### Which of the crystals that contain yttrium meets a set electronic permittivity

Which of 10 crystals that contain yttrium has an electronic permittivity of 4.1, within 0.2? We calculate the electronic permittivity one candidate at a time with PBE in VASP. For each candidate, the minimum direct gap from earlier calculations is as follows.

```
candidate          minimum direct gap (eV)
LaYGa2O6 (P-3m1)                      2.74
LuYGaN3 (Imm2)                        1.54
YHF2 (P4/mmm)                         4.13
Y2ZrCdO6 (P2_1/c)                     2.03
YGaO3 (P6_3/mmc)                      2.78
Y3InN4 (C2/m)                         1.43
YAlN2 (R3m)                           2.40
YHSe (P-6m2)                          1.91
Y3BePS4 (P-43m)                       1.73
BaCaYPO6 (F-43m)                      4.31
```

For crystals that contain yttrium, earlier results mostly pair a larger minimum direct gap with a lower electronic permittivity. Candidates are picked with this in mind.

For LuYGaN3, the first candidate, the result is 9.5. The value lies above the target. Next is YHF2, whose minimum direct gap of 4.13 eV is larger, and it gives 2.3. The value lies below the target. Next is YGaO3, whose minimum direct gap of 2.78 eV is smaller, and it gives 4.2. This crystal is the one sought, so the search ends after three runs.